Finding the strain along [010] under uniaxial stress that gives BC2N (Pmm2) a chosen electronic permittivity

Here we search for one setting. What strain along [010] under uniaxial stress brings the electronic permittivity of BC2N (Pmm2) to 5.77? We accept any result within 0.02. The runs use VASP with PBE. Our choice is limited to 0, +1.5, +3 and +4.5 %. Any other setting is outside what we can compute.

Our starting point is +1.5 %. There the value is 5.86.

We are too high, and one point says nothing about the slope. Next we run at +4.5 %, and get 6.13.

A linear estimate gives about +0.5 %. We pick 0 %, the closest available setting. The run gives 5.77.

This is close enough to the target of 5.77. We stop here.